**Crystals that contain germanium: selection by bulk modulus**

This section searches 12 crystals that contain germanium for a crystal with a bulk modulus of 44.30 GPa, allowing a deviation of 7.00 GPa. Calculations with SevenNet-0 in SevenNet 0.13.0 are carried out for one candidate after another.

Earlier calculations give the mean nearest-neighbour distance of each candidate, as listed in the following table.

| candidate | mean nearest-neighbour distance (Å) |
|---|---|
| Si5GeSn3C9 (P31m) | 1.9615 |
| InFe2Co4Ge (R-3m) | 2.4325 |
| ZrVGe4 (F222) | 2.6981 |
| Mg10GeBi (C2) | 3.0941 |
| Ge11Sn (Cm) | 2.5109 |
| ZnGeO3 (R-3) | 1.9236 |
| SrCaGe2O6 (P4/mmm) | 2.0629 |
| SiGe2SnO8 (P2/m) | 1.8799 |
| Mn2Al2SiGe (P4/nmm) | 2.4718 |
| Re2SiGe (P2_1) | 2.4180 |
| Sr2GeTe3 (P-3m1) | 3.2149 |
| Y2HfGeO7 (Cm) | 1.9262 |

Among crystals that contain germanium, a larger mean nearest-neighbour distance has mostly gone with a lower bulk modulus in earlier results, and the search makes use of this.

Starting with InFe2Co4Ge, the search obtains a bulk modulus of 208.46 GPa. The value exceeds the target. The next choice is Sr2GeTe3, which has a larger mean nearest-neighbour distance of 3.2149 Å, and the calculation gives 32.21 GPa. A straight line through the last two results places the target at a mean nearest-neighbour distance of about 3.1612 Å. Of the remaining candidates, Mg10GeBi comes nearest, with 3.0941 Å, and it gives 38.24 GPa. That result is within the tolerance, so this is the crystal that was sought.